For ZnTe (wurtzite), we look for the biaxial strain in the (10-10) plane at which the mean nearest-neighbour distance comes to 2.614 Å, allowing 0.002 Å either way. We use N12 in VASP for each calculation. The available settings are -2.4, -1.6, -0.8 and 0 %, and runs can only be done at these values.

We start at 0 % and get 2.635 Å. Our result is too high, so we need to move the setting. We know that stretching a crystal usually moves its atoms apart. That points us to −1.6 %, which gives 2.615 Å. This result is within the tolerance, and we are done after two runs.